Which of 11 crystals that contain aluminium has a Debye temperature of 204.61 K, within 10.00 K? We calculate the Debye temperature for one candidate at a time with PBEsol in the unnamed plane-wave code. Below is the volume per atom for each candidate. These values come from earlier calculations.

```
candidate            volume per atom (Å³)
AlGa2Cd3Sb3Te3 (Cm)                 31.24
ScAl2InN4 (I-4)                     12.44
ZrTiAl4O10 (Amm2)                   10.64
AlNiRuMo (P4mm)                     13.06
AlCuRh2 (Pmm2)                      13.09
Lu6AlGaO12 (R-3)                    12.46
ZnAlSbTe (R3m)                      28.56
Al4Ni3Ru (Im-3m)                    12.13
AlInAu2O4 (R-3m)                    12.75
Zn2AlAuTe4 (I-42m)                  28.67
TiAlCuRh (F-43m)                    13.65
```

In earlier results for crystals that contain aluminium, the volume per atom and the Debye temperature mostly move in opposite directions. A larger volume per atom points to a lower Debye temperature. This guides the search.

1. First candidate: Al4Ni3Ru. Result: 502.23 K.
2. Above the target, so we move to a larger volume per atom. Zn2AlAuTe4 has 28.67 Å³ and gives 204.55 K.

This crystal meets the target of 204.61 K. The search ends here.